We determine, with PBE in VASP, the pressure at which NiAs (NiAs type) attains a maximum zone-centre phonon frequency without LO shift of 285.83 cm⁻¹ to within 2.00 cm⁻¹. The accessible settings are restricted to 0, 2.5, 5 and 10 GPa.

At 5 GPa, the result is 295.91 cm⁻¹. Since the result is too high and a single run fixes no direction, 0 GPa is tried next and gives 274.73 cm⁻¹.

Linear estimation puts the target at about 2.6 GPa. The nearest setting available is 2.5 GPa, giving 285.72 cm⁻¹. This meets the target of 285.83 cm⁻¹ within tolerance, ending the search after three runs.